The task is to find, among 12 crystals of space group Fm-3m, one with a maximum zone-centre phonon frequency without LO shift of 763.3 cm⁻¹, to within 6.0 cm⁻¹. Each candidate is calculated separately with MACE-MPA-0+D3(BJ) in MACE. Earlier calculations give the bulk modulus for every candidate, as listed below.

| candidate | bulk modulus (GPa) |
|---|---|
| Sr2TiPbO6 | 143.29 |
| RbLiTa2O6 | 190.10 |
| BaSrHf2O6 | 167.75 |
| Ba2ZrPbO6 | 135.40 |
| Ba2TaAlO6 | 169.65 |
| SrTi2PbO6 | 182.08 |
| BaSrTi2O6 | 181.27 |
| Ca2TiSnO6 | 174.63 |
| NaLiTa2O6 | 194.46 |
| Sr2ScNbO6 | 151.75 |
| SrCaSn2O6 | 153.05 |
| HfTiPb2O6 | 178.47 |

Within crystals of space group Fm-3m, the maximum zone-centre phonon frequency without LO shift has mostly been higher where the bulk modulus is higher, according to earlier results. This rule, limited to crystals of space group Fm-3m, steers the choice of candidates. We begin with SrTi2PbO6. Its maximum zone-centre phonon frequency without LO shift comes out as 804.2 cm⁻¹. That is too high, so the next candidate has a lower bulk modulus: Ba2TaAlO6, with 169.65 GPa. It gives 761.8 cm⁻¹. That is within the tolerance of the target, and this crystal is the one we wanted.